The aim here is to find the pressure at which CdPbSe2 (R3m) has a mean nearest-neighbour distance of 2.7282 Å, to within 0.0040 Å, using PET-MAD-S 1.6 in UPET 0.3.1. We can run calculations at 0, 1, 2 and 4 GPa, and at no other settings.

A first calculation at 1 GPa yields 2.7051 Å. It is well established that pressure usually brings the atoms closer together. With the current value too low, the sensible next choice is 0 GPa, and it yields 2.7270 Å. The result falls within the tolerance, which completes the search in two runs.